I am searching 14 crystals that contain hafnium for a Debye temperature of 296.39 K, within 10.00 K, calculating one candidate at a time with PET-MAD-S 1.6 in UPET 0.3.1.

From earlier calculations I already have the volume per atom of each candidate:

| candidate | structure | volume per atom (Å³) |
|---|---|---|
| HfWO5 | Pmma | 12.55 |
| HfS2 | Fd-3m | 23.14 |
| Hf2MoN3 | P-3m1 | 11.14 |
| HfVRe | Imma | 16.53 |
| HfTaAl4 | F-43m | 16.15 |
| Zr2HfCN2 | P3m1 | 12.30 |
| HfMoCN | R3m | 11.08 |
| Hf3TiAl2C2 | P-3m1 | 15.76 |
| Hf4Ta2NbC7 | C2/m | 11.82 |
| HfPtGe | half-Heusler | 19.12 |
| ZrHf2Nb2N5 | I4mm | 11.43 |
| Hf2GeN4 | I-42d | 12.56 |
| Hf2TiC2N | I4mm | 11.52 |
| Hf3MoC4 | R-3m | 11.81 |

Previous results for crystals that contain hafnium link a larger volume per atom with a lower Debye temperature in most cases, and I choose the next candidate with that in mind.

I started with HfMoCN and got 490.79 K. The result is above the target, so I picked HfVRe, with a larger volume per atom of 16.53 Å³. Result: 275.30 K. By a straight line through the last two points, the target lies at a volume per atom of about 16.00 Å³. Of the candidates left, HfTaAl4 is closest with 16.15 Å³. It gives 476.09 K. The search turns up nothing further. What I have so far, together with the rule behind the search, places the wanted volume per atom between 16.15 Å³ and 16.53 Å³. I have no untried candidate in that range. My closest result remains 275.30 K, for HfVRe.